Goal: a density of 15.060 g/cm³ for W4Mo3 (C2/m), within 0.007 g/cm³, by adjusting the strain along [001] under uniaxial stress. All runs use PET-OMat-S in UPET. The available settings are -0.75, 0, +0.75 and +1.5 %. I cannot run the calculation at any other value.

At -0.75 %, the first calculation yields 15.209 g/cm³.

So far the result has been too high. Stretching a crystal usually lowers its density, which is why I chose 0 % for the next run. The result was 15.161 g/cm³.

Drawing a straight line through the last two points, I expect the target at about +1.58 %. The run at +1.5 %, the nearest setting, gives 15.065 g/cm³.

That is within the tolerance, so the search stops here.